# ZrRuC (P-62m): finding the biaxial strain in the (11-20) plane that gives a chosen strain normal to the plane

At which biaxial strain in the (11-20) plane does the strain normal to the plane of ZrRuC (P-62m) come to 2.506 %, within 0.200 %? I answered this with BLYP calculations in SIESTA 5.4.2. Runs can be done at -2.4, -1.2, +1.2 and +2.4 % and at no other setting.

I started at +1.2 %, which gave −0.997 %. The value so far is too low. Since a crystal that is stretched in a plane usually gets thinner across it, I moved to −1.2 %, which gave 1.168 %. A straight line through the last two runs reaches the target at about −2.7 %. The nearest setting available is −2.4 %, and it gave 2.589 %. Since this lies within the tolerance, no further runs were needed. The search took three runs in total.